## Search among crystals that contain silicon for a specified minimum direct gap

From a set of 12 crystals that contain silicon, a crystal with a minimum direct gap of 4.5 eV (tolerance 0.2 eV) is sought. The calculations are carried out with PBE in CP2K 2026.2, for one candidate at a time. The calculations start from structures that had already been relaxed at the r2SCAN level.

Each candidate is listed below with its previously known mean atomic mass.

```
candidate       structure  mean atomic mass (u)
Na2SiO3            Cmc2_1                 20.34
Y2SiGeO7               Cm                 35.50
HfSiGe2Sn4O16        Fmmm                 45.11
Si3SnO8              Fmm2                 27.58
TiSi3O8              Fmm2                 21.68
Zn4SiGeO8             I-4                 35.02
SiGeSnTe6              Cc                109.45
SiGe               P6_3mc                 50.36
Y2SiSnO7               Cm                 39.69
KSi2BO6        P2_12_12_1                 20.21
SiGeSn2O8            Imm2                 38.84
HfTiSi2O8              P2                 34.21
```

Among crystals that contain silicon, earlier results indicate that a higher mean atomic mass mostly goes with a smaller minimum direct gap. The choice of candidates follows this trend. The search begins with Zn4SiGeO8, for which the calculated minimum direct gap is 2.5 eV. This lies below the target. With its lower mean atomic mass of 20.21 u, KSi2BO6 is calculated next and gives 5.6 eV. A linear estimate from the two most recent results places the target near a mean atomic mass of 25.47 u. The closest remaining candidate is Si3SnO8 (27.58 u), which yields 3.6 eV. Linear estimation from the two latest results points to a mean atomic mass near 24.26 u. The remaining candidate closest to this is TiSi3O8 (21.68 u), for which the result is 4.2 eV. With the value too low, Na2SiO3 is chosen next for its lower mean atomic mass of 20.34 u. The calculation returns 4.4 eV. This is close enough to the target of 4.5 eV, and the search concludes with this crystal after five runs.